The density of Ru (hcp) depends on the pressure. The setting at which it reaches 12.250 g/cm³, within 0.020 g/cm³, is located here by calculations with GFN1-xTB in tblite. Calculations can be performed only at the following settings: 0, 2, 4, 6 and 8 GPa.

A first calculation at 0 GPa yields 11.941 g/cm³.

At this stage the result is too low. It is known that pressure raises the density, and the search therefore moves to 4 GPa, where the value is 12.155 g/cm³.

According to a straight line through the last two points, the target lies at about 5.8 GPa. Of the available settings, 6 GPa is nearest. It yields 12.255 g/cm³.

It agrees with the target of 12.250 g/cm³ within the tolerance, which concludes the search.